Finding the strain along [1-100] under uniaxial stress that gives ZnCdSi2O6 (R3) the wanted minimum direct gap

The question addressed here is at which strain along [1-100] under uniaxial stress the minimum direct gap of ZnCdSi2O6 (R3) reaches 3.09 eV, within 0.01 eV, and calculations with VASP at the PBE level are used to answer it. All crystals were first relaxed at the PBEsol level, and these structures were then used throughout. In practice this question can only be addressed at 0, +1, +2 and +3 %, since these are the only settings at which runs are possible.

Starting at 0 %, one obtains 3.23 eV. A value that is too high at the very end of the range leaves only the settings on one side to be tried, and the search accordingly moved to +1 %, where the result was 3.19 eV. Drawing a straight line through the last two points suggests roughly +3.5 %, so the run is made at the nearest setting, +3 %, which yields 3.09 eV. As this result falls within the tolerance around the target of 3.09 eV, the search stopped at this point.